Calculations with r2SCAN in VASP are made for one candidate at a time, to find which of 11 crystals that contain niobium has a formation energy of -0.53 eV/atom within 0.04 eV/atom. Earlier calculations give the following values of the mean nearest-neighbour distance for the candidates.

| candidate | structure | mean nearest-neighbour distance (Å) |
|---|---|---|
| Hf2NbWC4 | C2/m | 2.23 |
| Nb4AsN3 | C2 | 2.28 |
| Ta3NbAs2P2 | Cm | 2.56 |
| TaNb2N3 | P-3m1 | 2.19 |
| Hf2TiNbO8 | I-42m | 1.97 |
| Nb3AlPtMo3 | R3 | 2.59 |
| TaNb6N7 | R-3 | 2.14 |
| Nb3Ni4 | I4/mmm | 2.58 |
| ZrTi2NbSi8 | Pmm2 | 2.52 |
| Ta5NbRu6 | C2/m | 2.70 |
| HfNb2V2N5 | R3m | 2.14 |

Among crystals that contain niobium, a higher formation energy is mostly seen where the mean nearest-neighbour distance is larger, according to earlier results. This guides the selection.

As the first candidate, Nb4AsN3 is calculated, and its formation energy comes out as -0.82 eV/atom. This is too low, so a crystal with a larger mean nearest-neighbour distance is taken next: ZrTi2NbSi8, with 2.52 Å. It gives -0.53 eV/atom. The target is met by this crystal, so no further candidates are examined.